The question here is which share of P replaced by As sets the mean nearest-neighbour distance of TaNbP2 (Cm) to 2.519 Å, within 0.003 Å, and we answer it with PBEsol calculations in VASP. Only the settings 0, 16.7, 50, 83.3 and 100 % are open to calculation.

The first run, at 100 %, gives 2.600 Å. A first result above the target at the outermost setting leaves only one direction open. The search therefore turns to 50 % and finds 2.540 Å. A straight line through the last two runs reaches the target at about 33 %. The nearest available setting is 16.7 %, and it gives 2.521 Å. This lies within the tolerance of the target, so the search ends.